## Zn2Al3InO8 (Cm): adjusting biaxial strain in the (010) plane to reach a set density

Runs with PBE in the unnamed plane-wave code search for the biaxial strain in the (010) plane that brings the density of Zn2Al3InO8 (Cm) to 5.179 g/cm³, within 0.010 g/cm³. At -4.5, -3, -1.5 and 0 % a run is possible, and at no other setting.

Run one: −3 %, giving 5.148 g/cm³. The value so far is too low. Since stretching a crystal usually lowers its density, the next setting is −4.5 %. It gives 5.214 g/cm³. The search ends without a match. Between the neighbouring settings −4.5 % and −3 % the target of 5.179 g/cm³ is crossed, yet both results miss the tolerance. −3 % comes closest, at 5.148 g/cm³. Linear interpolation puts the target near −3.7 %.